This section searches for the pressure that brings the lattice parameter a of SrTiN2 (P4/nmm) to 3.86 Å, within 0.01 Å. All runs use PBEsol in VASP. Only the settings 0, 5, 10, 15 and 20 GPa are open to us for calculations.

We start at 10 GPa and obtain 3.79 Å.

So far the result is too low. We know that pressure usually shortens the lattice parameters. This points to 5 GPa, which yields 3.82 Å.

Drawing a straight line through the last two results, we place the target at about −1.7 GPa. At 0 GPa, the nearest setting we can use, the result is 3.86 Å.

The result falls within the tolerance, so no further run is needed.